Out of 11 crystals of space group P3m1 that contain tin, I want one whose mean nearest-neighbour distance comes to 2.636 Å within 0.030 Å. The calculations use r2SCAN in the unnamed plane-wave code, and I do them for one candidate at a time. The mean atomic mass is already known for every candidate and is listed below.

```
candidate,mean atomic mass (u)
Ge15Sn,76
SnC7,25
Ge11Sn,76
Ge5Sn7,100
SiGe4Sn,73
Si3Sn,51
AuPtSnBi,180
SiGeSn,73
Si5Ge2SnC4,38
InAuPd2Sn,129
InNiAuSn,122
```

I picked the candidate using earlier results for crystals of space group P3m1 that contain tin, where the mean nearest-neighbour distance is mostly larger when the mean atomic mass is higher. First run: SiGeSn, giving 2.516 Å. Since the result is below the target, I picked a crystal with a higher mean atomic mass: Ge15Sn, at 76 u. It gives 2.473 Å. The rule of thumb fails for Ge15Sn, whose result is further from the target. I note that mean atomic mass is not decisive and go on. Since the result is below the target, I picked a crystal with a higher mean atomic mass: Ge5Sn7, at 100 u. It gives 2.641 Å. This is the crystal I was looking for, so the search ends here.